Screening crystals that contain tungsten for a target formation energy

The aim is to find, among 17 crystals that contain tungsten, a crystal whose formation energy is within 0.1000 eV/atom of 0.7434 eV/atom. Each candidate is calculated in turn with r2SCAN in VASP.

The volume per atom of each candidate, known from earlier calculations, is listed below.

| candidate | structure | volume per atom (Å³) |
|---|---|---|
| VW2Si5Ge | I4mm | 13.41 |
| TaWN2 | P4/mmm | 10.46 |
| VWCN | P2/m | 9.49 |
| WSiGe | P3_212 | 14.19 |
| NbW3Si8 | P2/m | 13.69 |
| ZrWTe4 | Pc | 28.17 |
| HfWO5 | C2/m | 14.08 |
| HfNbW2Mo2 | Imm2 | 17.68 |
| Al2W | antifluorite | 18.65 |
| WMoBiP3 | Cm | 17.04 |
| Nb3WC2N2 | Pm | 10.93 |
| TiTa2WSi4Ge4 | C222 | 15.03 |
| Hf2WMoO10 | Cm | 13.53 |
| WMo3N4 | C2/m | 10.06 |
| HfW3Si5 | Cm | 14.82 |
| Ir7W | Fm-3m | 14.42 |
| Hf3W2MoN6 | P-62m | 10.80 |

Earlier results for crystals that contain tungsten show that those with a larger volume per atom mostly have a higher formation energy, which guides the choice.

VW2Si5Ge comes first and gives −0.2729 eV/atom. Since the result is too low, we turn to a larger volume per atom and take Al2W (18.65 Å³). It gives 0.7026 eV/atom. This result is within tolerance of the target, so this is the crystal sought.